This search looks for the share of Pd replaced by Au that gives SrPd2Ge2 (I4/mmm) a density of states near the Fermi level of 0.38 states/eV per atom, allowing 0.01 states/eV per atom. All runs are done in SIESTA with vdW-DF-cx. Before these calculations, all structures had been relaxed with r2SCAN. The available settings are restricted to 0, 25, 50, 75 and 100 %.

A first calculation at 0 % gives 0.53 states/eV per atom.

Because the starting setting lies at the edge of the range and its result is too high, the remaining settings all lie on one side. Of these, 50 % is run next and yields 0.44 states/eV per atom.

Fitting a straight line to the last two results puts the target near 83 %. The run is made at 75 %, the nearest available setting, and gives 0.38 states/eV per atom.

The value is within the tolerance. The search ends.